At what biaxial strain in the (001) plane does the minimum direct gap of ZrHf2Si4SnO16 (Immm) come to 2.38 eV within 0.01 eV? I determined this with PBE calculations in the unnamed plane-wave code. The available runs cover -3.6, -2.4, -1.2 and 0 % and nothing in between.

The first run, at 0 %, gives 2.14 eV. My first run used a setting at one end of the available range, and the value came out too low. That left only the settings on one side. I ran -2.4 % next, and it gave 2.30 eV. A linear estimate gives about -3.6 %. The nearest available setting is -3.6 %, and there the value is 2.39 eV. This result meets the target within the tolerance, and three runs were enough.